We want the strain normal to the plane of ZrCu (CsCl type) to equal 1.43 %, within 0.30 %. The setting we vary is the biaxial strain in the (111) plane. Each run is a PBE calculation in VASP 6.6.1. Only the following settings can be chosen for a run: -3, -1.5, +1.5 and +3 %.

Our starting point is +3 %. There the calculation gives -2.60 %. The current value is too low. Here the physics helps, since a crystal that is stretched in a plane usually gets thinner across it. The next setting is therefore -1.5 %. It gives 1.62 %. This value lies within the tolerance. The search ends after two runs. For a finer answer, interpolate between the runs. This gives about -1.30 % for exactly 1.43 %.